**Identification of a crystal with a prescribed density among crystals of two elements**

The task is to identify which of 17 crystals of two elements has a density of 7.2 g/cm³ within 0.5 g/cm³. Candidates are calculated one after another with revPBE+D3(BJ), using the unnamed plane-wave code.

The table below summarizes the mean atomic mass of each candidate, which does not need to be calculated.

| candidate | structure | mean atomic mass (u) |
|---|---|---|
| BaO | rock salt | 76.7 |
| CdSe | zinc blende | 95.7 |
| CoO | rock salt | 37.5 |
| TiN | rock salt | 30.9 |
| TaN | rock salt | 97.5 |
| NaCl | rock salt | 29.2 |
| NaCl | CsCl type | 29.2 |
| GaAs | wurtzite | 72.3 |
| ZrS | rock salt | 61.6 |
| FePt | P4/mmm | 125.5 |
| SnSb | rock salt | 120.2 |
| AlN | rock salt | 20.5 |
| CdSe | wurtzite | 95.7 |
| KI | rock salt | 83.0 |
| ScS | rock salt | 38.5 |
| HfB2 | P6/mmm | 66.7 |
| Ta2O5 | P2/m | 63.1 |

Among crystals of two elements, earlier results indicate that the density is mostly higher where the mean atomic mass is higher. This trend was used in selecting candidates. A first calculation is performed for NaCl (CsCl type) and yields a density of 2.4 g/cm³. Since the value is too low, the search moves to a higher mean atomic mass. For HfB2, with 66.7 u, 11.5 g/cm³ is obtained. Assuming a linear relation between the last two points, the target corresponds to a mean atomic mass of roughly 49.0 u. Among the candidates left, ScS is closest at 38.5 u, and it yields 3.8 g/cm³. A linear estimate from the two most recent results points to a mean atomic mass of about 51.0 u. The nearest remaining candidate is ZrS, with 61.6 u, for which 6.0 g/cm³ is obtained. As the value falls short of the target, a candidate with a higher mean atomic mass is chosen, namely Ta2O5 (63.1 u), which yields 7.5 g/cm³. This crystal is thus the one sought, and no further candidates were calculated. In total, five runs were made.